Goal: a volume per atom of 13.0 Å³ (tolerance 0.1 Å³) for HfNiSi2 (Pmm2), by adjusting the pressure. Method: PET-MAD-S 1.6 in UPET. The available settings are limited to 0, 5, 10 and 20 GPa, and I have no runs at any other value.

Starting point: 0 GPa, result 14.8 Å³. So far the result is too high. It is known that pressure lowers the volume per atom. On that basis I continued with 10 GPa, which gave 13.7 Å³. A straight line through the last two runs reaches the target at about 16.4 GPa. The nearest available setting is 20 GPa, which gave 13.0 Å³. The result lies within the tolerance of the target, so no further runs are needed.